At which biaxial strain in the (0001) plane does the density of Mg2SiSnO6 (R3) come to 4.50 g/cm³, within 0.01 g/cm³? We answer this with rigid-ion Morse calculations in LAMMPS. The available settings are -1.5, 0, +1.5 and +3 %. No others can be used.

We start at +1.5 %. The result is 4.59 g/cm³.

The value so far is too high. We know that stretching a crystal usually lowers its density. The next setting is therefore +3 %. It gives 4.49 g/cm³.

This matches the target of 4.50 g/cm³ within the tolerance. The search ends after two runs.